**Screening crystals of four elements for a target elastic constant C12**

I was looking for one among 12 crystals of four elements with an elastic constant C12 of 43 GPa, to within 3 GPa. Each candidate was calculated in turn in UPET using PET-OMat-S+D3(BJ). For each candidate, the mean nearest-neighbour distance from earlier calculations is shown in the table.

```
candidate	mean nearest-neighbour distance (Å)
AlGa7As6P2 (R3)	2.40
Ga4Sb2AsP (P-4m2)	2.50
MgZn3Pb2Se6 (P31m)	2.55
Sc2AlInN4 (P4/mmm)	2.10
BiSbSe2S (R3m)	2.81
HfSnSe3S (P3m1)	2.65
Hg5TeSe2S2 (R3m)	2.63
BaHfFe2O6 (R3)	2.06
AlGa2BN4 (P-42m)	1.74
ZnCu2GeSe4 (I-4)	2.40
CsNaPb2Cl6 (P4/mmm)	3.08
K3Cr2CuO8 (P-3m1)	1.92
```

For crystals of four elements, a larger mean nearest-neighbour distance had mostly gone with a lower elastic constant C12 in earlier results. I chose candidates with that in mind.

First I calculated CsNaPb2Cl6. Its elastic constant C12 was 7 GPa.

Too low, so I moved to a smaller mean nearest-neighbour distance and tried BiSbSe2S, whose mean nearest-neighbour distance is 2.81 Å. The result was 24 GPa.

From a linear estimate based on the last two results, the target corresponded to a mean nearest-neighbour distance of roughly 2.51 Å. The closest remaining candidate was Ga4Sb2AsP, at 2.50 Å, which gave 22 GPa.

The step to Ga4Sb2AsP led away from the target, against expectation, so the mean nearest-neighbour distance did not tell the whole story. The search continued. Since the value was too low, I went for AlGa7As6P2, with a smaller mean nearest-neighbour distance of 2.40 Å. It came out at 43 GPa.

That matched the target of 43 GPa within the tolerance, which made this crystal the answer.